For K4ZnAs2 (R-3m), which pressure gives a band gap of 0.91 eV, within 0.01 eV? We answer this with calculations in SIESTA 5.4.2, using PBEsol. A run may be requested at 0, 0.5, 1 and 1.5 GPa, but not at any other setting.

We begin at 0 GPa, which gives 0.79 eV. With the first run already at an end of the range and its value too low, there was just one direction left to go. Moving that way to 0.5 GPa gave 0.84 eV.

A straight line through the last two runs reaches the target at about 1.20 GPa. The nearest available setting is 1 GPa, which gives 0.88 eV. From the last two runs, a linear estimate places the target near 1.38 GPa. The run at 1.5 GPa, the nearest available, yields 0.93 eV. No available setting meets the tolerance. The neighbouring settings 1 GPa and 1.5 GPa give results on either side of 0.91 eV, and the closest is 1.5 GPa, at 0.93 eV. Interpolating linearly between them, the target would be reached at roughly 1.30 GPa.